## Formation energy among crystals of space group Pmm2

Problem: which of 15 crystals of space group Pmm2 has a formation energy of -0.58 eV/atom, to within 0.10 eV/atom? We calculate the formation energy with PBE in SIESTA 5.4.2, one candidate at a time. The mean nearest-neighbour distance of every candidate is already known from previous calculations. The values are collected here:

| candidate | mean nearest-neighbour distance (Å) |
|---|---|
| AlIn7As8 | 2.640 |
| AuSn2PO6 | 2.005 |
| Zn3Ag3Sn2 | 2.793 |
| LaZrHf2 | 3.140 |
| HfTiPb2O6 | 2.065 |
| CuAgSnBi | 2.725 |
| Zn3Ga2Pt3 | 2.646 |
| PtIrSi2 | 2.464 |
| Ag3Pd3Sn2 | 2.865 |
| La2Al3In | 2.904 |
| La2Al3Pb | 2.845 |
| TlCdAg2 | 3.009 |
| NaZn2TlF6 | 2.183 |
| Hg3SbP | 2.768 |
| W5MoN6 | 2.175 |

Previous results for crystals of space group Pmm2 indicate that the formation energy is mostly higher when the mean nearest-neighbour distance is larger. That helps us choose among the candidates.

The first calculation, for CuAgSnBi, gives 0.12 eV/atom.

The value exceeds the target. Next is PtIrSi2, with a smaller mean nearest-neighbour distance, namely 2.464 Å. The calculation gives -0.57 eV/atom.

So this is the crystal we were looking for.